# Finding a crystal with a chosen minimum optical phonon frequency among crystals that contain gallium

Among 11 crystals that contain gallium, I want one whose minimum optical phonon frequency is 49 cm⁻¹, within 4 cm⁻¹. I run PBE in VASP, one candidate after another.

From previous calculations, the candidates have the following bulk moduli:

\begin{tabular}{lr}
\hline
candidate & bulk modulus (GPa) \\
\hline
GaAlN2 (R-3m) & 230.96 \\
GaInBi2O6 (P-6m2) & 134.06 \\
Zn3Ga2O6 (R3m) & 151.11 \\
GaIn3N4 (Pm) & 129.51 \\
Sc3GaC (Pm-3m) & 100.97 \\
AlGaBi2 (P-4m2) & 37.46 \\
Ga2Co (P4/mmm) & 113.21 \\
GaBSbAs (Pmm2) & 72.73 \\
Ga3SbAs2 (I-4m2) & 54.01 \\
Li2AlGaGe2 (R3m) & 52.85 \\
AlGa2In2As5 (R3m) & 55.61 \\
\hline
\end{tabular}

Earlier results for crystals that contain gallium show that those with a higher bulk modulus mostly have a higher minimum optical phonon frequency. I use this to choose candidates. I begin with GaBSbAs and get a minimum optical phonon frequency of 70 cm⁻¹. Too high. Moving to a lower bulk modulus, the next choice is Li2AlGaGe2 (52.85 GPa), which yields 69 cm⁻¹. That is above the target. Next is AlGaBi2, with a lower bulk modulus of 37.46 GPa. Result: 34 cm⁻¹. I found no match. From the results so far and the rule behind the search, the crystal I want should have a bulk modulus between 37.46 GPa and 52.85 GPa, but none of the untried candidates falls in that range. The closest was AlGaBi2, at 34 cm⁻¹.